**Adjusting biaxial strain in the (0001) plane to set the band gap of MgCdTe2 (P3m1)**

For MgCdTe2 (P3m1), the biaxial strain in the (0001) plane giving a band gap of 2.135 eV, within 0.002 eV, was sought. The runs used HSE06@PBE in GPAW. The calculations used structures previously relaxed with PBEsol. Runs were available for -1.6, -0.8, 0, +0.8 and +1.6 %, and only for these.

The run at 0 % came first and yielded 2.111 eV. The first value fell short of the target, and a second run at -1.6 % was needed to find the direction. It gave 2.140 eV. With the target between the values at -1.6 % and 0 %, the setting -0.8 % was chosen from between them. It gave 2.132 eV. For the target of 2.135 eV, the search stopped at the neighbouring settings -1.6 % and -0.8 %, whose results lay on opposite sides of it and outside the tolerance. Of these, -0.8 % came closer, with 2.132 eV. A straight-line estimate between the two gave about -1.10 %.